This search looks for a crystal with a volume per atom of 35.40 Å³, within 0.60 Å³, among 10 crystals that contain arsenic. The volume per atom is calculated with PET-OMat-S in UPET, one candidate at a time.

The mean atomic mass of every candidate is already known and is listed below.

```
candidate       structure  mean atomic mass (u)
Al3Ga3Bi2SbAs3         Cm                 87.88
Na3AsP2H18          P-3m1                  9.33
Sr2CaMgCu4As4        C2/m                 66.12
BaFeAuAs2           I-4m2                108.00
Ga3As2P              Pmm2                 65.00
In6Sb5As            P-4m2                114.39
Al2In2SbAs3          Fmm2                 78.77
Ag4SbAs              P4mm                104.69
Al3In3As4P2            Cm                 65.59
Cs6AsP              P-6m2                112.92
```

Among crystals that contain arsenic, a higher mean atomic mass mostly goes with a larger volume per atom. The search uses this to choose the next candidate.

The first calculation is for BaFeAuAs2. The volume per atom is 23.16 Å³.

Since the value is too low, the next crystal needs a higher mean atomic mass. In6Sb5As has a mean atomic mass of 114.39 u. Its calculated value is 35.32 Å³.

This crystal meets the tolerance. The search among candidates is complete.